**Minimum optical phonon frequency of PtSe2 (CdI2 type) as a function of biaxial strain in the (0001) plane**

Goal of this search: a minimum optical phonon frequency of 162.9 cm⁻¹ for PtSe2 (CdI2 type), with a tolerance of 0.6 cm⁻¹. The setting varied is biaxial strain in the (0001) plane. Calculations use PBE+D3(BJ) in VASP. We may pick from -1.2, 0, +1.2 and +2.4 %. No other setting can be run.

The first run, at 0 %, gives 160.1 cm⁻¹. Below target. To learn which way to move, a second run is made at +2.4 %. It gives 152.1 cm⁻¹. By a straight line through the last two points, the target lies at about -0.8 %. The run at -1.2 %, the nearest setting, gives 163.1 cm⁻¹. This is within the tolerance. The search ends.